Here the task is to pick, out of 14 crystals that contain nitrogen, one whose mean nearest-neighbour distance is 2.289 Å, within 0.030 Å. Each candidate is run separately with PBE+D3(BJ) in the unnamed code.

The table lists the known mean atomic mass for each candidate.

| candidate | structure | mean atomic mass (u) |
|---|---|---|
| ZnSiN2 | R3m | 30.37 |
| AlN | rock salt | 20.49 |
| SiGeN2 | P3m1 | 32.18 |
| MgSiN2 | P-6m2 | 20.10 |
| YGaN2 | P-4m2 | 46.66 |
| AlB3AsN3 | Pmm2 | 22.04 |
| ZnSnN2 | P-6m2 | 53.03 |
| AlB5SbN5 | Cm | 22.74 |
| ZrPbN2 | P3m1 | 81.61 |
| CaTe3N | R-3 | 87.38 |
| SiPbN2 | P3m1 | 65.82 |
| Al4B4P5N3 | Imm2 | 21.75 |
| ZrTiN2Cl2 | Pmm2 | 39.67 |
| TaMoN2Cl2 | P-6m2 | 62.64 |

Among crystals that contain nitrogen, a higher mean atomic mass mostly goes with a larger mean nearest-neighbour distance, at least in earlier results. That is a useful guide here. A first run on ZrTiN2Cl2 yields 2.208 Å. Too low. Moving to a higher mean atomic mass, the next candidate is ZnSnN2 at 53.03 u, giving 1.993 Å. That moved away from the target for ZnSnN2, so the rule based on mean atomic mass clearly has limits. Since the result is below the target, I picked ZrPbN2, with a higher mean atomic mass of 81.61 u, and got 2.133 Å. With the last result too low, CaTe3N follows (mean atomic mass 87.38 u, which is higher), and it gives 2.287 Å. It falls within the tolerance, so the crystal has been found.